Which of 10 crystals that contain silver has a minimum direct gap of 0.878 eV, within 0.050 eV? To find out, the minimum direct gap is calculated with PBEsol in CP2K for one candidate at a time. The structures used here are those obtained from a preceding relaxation with PBE.

The table below lists the mean atomic mass of each candidate, which is already known.

```
candidate      structure  mean atomic mass (u)
LiTaNbAgO6            R3                 48.47
TlAgSe              Pnma                130.41
Ag3SbS3              R3c                 77.36
LiAg3Cl4            C2/m                 59.04
Na12CuAgAu2O8       Amm2                 40.38
AgIO4              I-42m                 49.79
LaTi2AgO6         P4/mmm                 43.85
AgBiO2            Pmc2_1                 87.21
AlAgO2              R-3m                 41.71
LaHf2AgO6         P4/mmm                 69.98
```

Previous results for crystals that contain silver indicate that a higher mean atomic mass mostly comes with a smaller minimum direct gap. Candidates are chosen with this in mind.

The first candidate is AgIO4, whose minimum direct gap comes out at 1.065 eV. Being too high, the value points to a higher mean atomic mass. Accordingly, LiAg3Cl4 (59.04 u) is calculated next, giving 1.255 eV. The step to LiAg3Cl4 did not bring the value closer to the target, despite the rule of thumb. Evidently the mean atomic mass is not the only factor, and the search proceeds. With the last value too high, Ag3SbS3 is taken next, as its mean atomic mass (77.36 u) is higher. The calculation yields 1.412 eV. Here the rule of thumb fails, as the value for Ag3SbS3 has moved away from the target. Other factors besides the mean atomic mass must play a part, and further candidates are needed. Being too high, the value points to a higher mean atomic mass. Accordingly, AgBiO2 (87.21 u) is calculated next, giving 0.901 eV. Here the target of 0.878 eV is met, and the crystal in question has been found after four runs.